Goal: a mean nearest-neighbour distance of 1.8691 Å for Hf2TiSiO8 (Cmm2), within 0.0010 Å, by varying the biaxial strain in the (001) plane. All runs use PBEsol in VASP. Each run must use one of the following settings: -3, -2, -1 and 0 %.

Starting at −2 %, the result is 1.8756 Å. It is known that stretching a crystal usually moves its atoms apart. As the value so far is too high, −3 % is chosen next and yields 1.8684 Å. With this result inside the tolerance, the search for 1.8691 Å is complete. Interpolation between the runs puts an exact 1.8691 Å at about −2.90 %.